## Target volume per atom for SiSn3O8 (Immm): a scan over biaxial strain in the (001) plane

At which biaxial strain in the (001) plane does SiSn3O8 (Immm) have a volume per atom of 11.200 Å³, to within 0.020 Å³? We address this with PBEsol calculations in VASP 6.6.1. Calculations could be carried out at 0, +0.75, +1.5 and +2.25 % and at no other settings.

At 0 %, the calculation yields 11.079 Å³.

The result so far is too low. It is known that stretching a crystal usually gives it more volume. The next run therefore uses +0.75 %. It gives 11.205 Å³. This is close enough to the target value of 11.200 Å³. The search therefore ends.